Calculations with LDA in VASP 6.6.1 are used to find which of 12 crystals of four elements reaches a maximum zone-centre phonon frequency without LO shift of 633.69 cm⁻¹, within 30.00 cm⁻¹. We go through the candidates one by one.

Earlier calculations provide a useful starting point. The table lists the bulk modulus of every candidate.

```
candidate            bulk modulus (GPa)
Li5ScTeN2 (P4/mmm)                56.66
CsKCdSe2 (P-4m2)                  30.32
CdPbTeSe (R3m)                    60.76
BaSrHf2O6 (Fm-3m)                187.65
Ba3ZrHf2O9 (P4/mmm)              182.87
GaB2PN2 (I-4m2)                  225.42
MgZn2CdO4 (P3m1)                 137.60
Na2TaNbO6 (R3)                   146.27
Al6Sb2As3P (Pmm2)                 69.86
ScAlInN3 (P3m1)                  226.69
MgHf2ZnO6 (R3)                   178.61
CsKHI (P4mm)                      12.01
```

In earlier results for crystals of four elements, crystals with a higher bulk modulus mostly show a higher maximum zone-centre phonon frequency without LO shift. The choice of candidate follows this trend.

The search opens with CsKCdSe2, whose maximum zone-centre phonon frequency without LO shift turns out to be 156.46 cm⁻¹. We are below the target, so the next crystal should have a higher bulk modulus. MgHf2ZnO6 fits, with 178.61 GPa, and gives 679.97 cm⁻¹. The value is above the target. We therefore choose MgZn2CdO4, which has a lower bulk modulus of 137.60 GPa, and obtain 623.08 cm⁻¹. That value is near enough to the target, and we stop here with this crystal.